The question here is at which biaxial strain in its plane the ionisation energy of GaTe (single layer) reaches 5.080 eV, within 0.007 eV. I answer it with calculations using PBEsol in GPAW. The calculations can be set up at -1, -0.5, 0, +0.5 and +1 %, and at no other settings.

First run: at 0 %, the value is 5.008 eV. Too low so far. Since a single run gives no direction, a second one follows at +1 %, with 5.082 eV. That is close enough to the target of 5.080 eV, and the search stops after two runs. Interpolated between the runs, 5.080 eV exactly corresponds to roughly +0.973 %.